Question: at which share of Se replaced by S does BeSe (zinc blende) reach a volume per atom of 15.142 Å³, to within 0.100 Å³? The answer comes from PBE calculations run in the unnamed plane-wave code. Runs exist for 0, 25, 50, 75 and 100 % and for no other settings.

Starting at 50 %, we get 15.877 Å³.

This is too high. A single run can't tell us which way to move, so the next run is at 25 %, giving 16.603 Å³.

From the last two runs, a linear estimate gives roughly 75 %. The next run is at 75 %, the nearest available, and gives 15.174 Å³.

This lands within the tolerance around the target of 15.142 Å³, so no further runs are needed.